We look for the biaxial strain in the (0001) plane that brings the minimum direct gap of MgGeN2 (R-3m) to 2.91 eV within 0.02 eV, calculating with LDA in Elk. The geometries come from a prior relaxation with PBEsol, a method other than the one used for the properties. The possible settings for a run are limited to -2, -1, 0, +1 and +2 %, so the answer has to be found among these values.

At 0 %, the starting point, the calculation gives 2.71 eV.

This is too low. One run does not show which way to move, so a second run is made at -1 %. It gives 2.82 eV.

A straight line through the last two runs reaches the target at about -1.8 %. The nearest available setting is -2 %, which gives 2.92 eV.

The deviation from the target is now within the tolerance. The search therefore ends after three runs.